Selecting a crystal by volume per atom from a set of crystals that contain bismuth

In this exercise we search among 14 crystals that contain bismuth for one whose volume per atom is 37.60 Å³ within 0.90 Å³. Each candidate is calculated in turn with SevenNet-0 in SevenNet 0.13.0.

Before any calculation, the mean atomic mass of all candidates is known. It is listed below.

| candidate | mean atomic mass (u) |
|---|---|
| SrCaCu2Bi4 (P4mm) | 136 |
| BaLiBi (P-6m2) | 118 |
| Bi4N3F3 (C2/m) | 93 |
| ScTiAlBiO6 (R3) | 42 |
| MnSnBi2O6 (Cm) | 69 |
| BiPO4 (P2_1/c) | 51 |
| KBiTe2 (R-3m) | 126 |
| AlRuBi2O6 (R3) | 64 |
| Ti2AlBiO6 (R3) | 43 |
| Al4Bi2SbP (P3m1) | 85 |
| Li2NbBiO6 (P4/m) | 41 |
| KZr2BiO6 (Pmm2) | 53 |
| InCo4Bi (P-6m2) | 93 |
| Ba2NbBiO6 (Pmm2) | 67 |

Earlier results for crystals that contain bismuth show that those with a higher mean atomic mass mostly have a larger volume per atom, and we use this to guide the choice among the candidates.

1. The search opens with Bi4N3F3, whose volume per atom is 17.63 Å³.
2. That falls short, so we pick a candidate with a higher mean atomic mass, namely KBiTe2 (126 u), which yields 38.09 Å³.

This crystal is therefore the one we were looking for.